The question is at which share of Zn replaced by Cd the effective electron mass of MgZn3O4 (Cmc2_1) reaches 0.117 mₑ, within 0.003 mₑ. Calculations with PBEsol in SIESTA 5.4.2 are used to answer it. No settings other than 0, 16.7, 66.7, 83.3 and 100 % can be run.

Starting at 16.7 %, the calculation returns 0.193 mₑ. Since the value is too high and one run gives no trend, a further run follows at 66.7 %. It gives 0.134 mₑ. Fitting a straight line through the last two runs suggests about 81 %. At 83.3 %, the nearest available setting, the value is 0.123 mₑ. Drawing a straight line through the two latest points places the target near 92 %. The run is made at 100 %, the nearest available setting, and gives 0.116 mₑ. With this value the target is reached within the tolerance. The search is complete.

The following table summarizes every run in chronological order.

| share replaced (%) | electron mass (mₑ) |
|---|---|
| 16.7 | 0.193 |
| 66.7 | 0.134 |
| 83.3 | 0.123 |
| 100 | 0.116 |